# Tuning the mean nearest-neighbour distance of SiC (wurtzite) by pressure

Looking for the pressure that gives SiC (wurtzite) a mean nearest-neighbour distance of 1.8648 Å (within 0.0020 Å). Using Vashishta in LAMMPS. The available settings are 0, 5, 10, 15 and 20 GPa. Nothing in between can be run.

First calculation at 0 GPa gives 1.8763 Å. The result is too high. From physics, pressure usually brings the atoms closer together. So the search goes to 10 GPa. It gives 1.8526 Å. By a straight line through the last two points, the target lies at about 4.9 GPa. The run at 5 GPa, the closest setting available, gives 1.8637 Å. This is within the tolerance of the target. The search ends.